The question is at which strain along [100] under uniaxial stress the mean nearest-neighbour distance of Si3Ge3Sn2 (Cm) reaches 2.4610 Å, within 0.0004 Å, and PET-MAD-S 1.6 calculations in UPET are used to find it. Keep in mind that the available settings are limited to -0.5, 0, +0.5 and +1 %.

The search begins at 0 %, which gives 2.4566 Å.

The value so far is too low, and since stretching a crystal usually moves its atoms apart, the next setting to try is +1 %, which gives 2.4612 Å.

That falls within the tolerance, so no further runs are needed.